# Which of the crystals that contain calcium has the wanted minimum direct gap

Aim: among 10 crystals that contain calcium, find one with a minimum direct gap of 4.593 eV, within 0.100 eV. Candidates are calculated one by one with LDA+U in SIESTA. Already known for all candidates is the mean atomic mass:

```
candidate   structure  mean atomic mass (u)
Ca3TiO5        I4/mcm                    28
Ca2NiPtO6       P-3m1                    43
CaZrPb2O6        P4mm                    64
BaCaTiO4         I4mm                    41
CaCdC2O6          R-3                    27
CaPbC2O6          R-3                    37
Ca2TiSnO6        Amm2                    34
CaTiPb2O6        P4mm                    60
CaZnC2O6          R-3                    23
Ca3Ti2SnO9       Cmmm                    32
```

Earlier results for crystals that contain calcium show that a higher mean atomic mass mostly goes with a smaller minimum direct gap, which guides the choice.

The first candidate, CaTiPb2O6, gives 1.776 eV. Since the result falls short of the target, the next candidate is chosen with a lower mean atomic mass. This is Ca3TiO5, with a mean atomic mass of 28 u, and its calculation yields 2.864 eV. The result is too low. Next comes CaZnC2O6, whose mean atomic mass is lower (23 u). It gives 4.915 eV. Linear estimate: a mean atomic mass of about 24 u. Nearest remaining candidate CaCdC2O6 (27 u), result 4.582 eV. With this result the search has found its crystal, after four runs.